The task is to find which of 9 crystals of space group P6_3/mmc comes to a minimum direct gap of 2.16 eV, allowing 0.05 eV. The candidates are calculated with r2SCAN in GPAW, one at a time. The crystal structures used here had been relaxed beforehand with a different method, PBE+D3(BJ). Each candidate's mean atomic mass is known in advance and appears in the table below.

```
candidate,mean atomic mass (u)
MoS2,53
WSe2,114
GaS,51
InS,73
WS2,83
InSe,97
InTe,121
MoSe2,85
WO2,72
```

Among crystals of space group P6_3/mmc, the minimum direct gap has mostly been found to decrease as the mean atomic mass becomes higher in earlier results, so this helped decide which candidate to try next. The first candidate is InTe, and its minimum direct gap comes out as 0.72 eV. The result lies below the target, so MoS2 is tried next, as its mean atomic mass is lower (53 u). It gives 1.81 eV. This is too low, so the next candidate has a lower mean atomic mass: GaS, with 51 u. It gives 2.19 eV. This is within the tolerance of the target, so this crystal is the one that was looked for.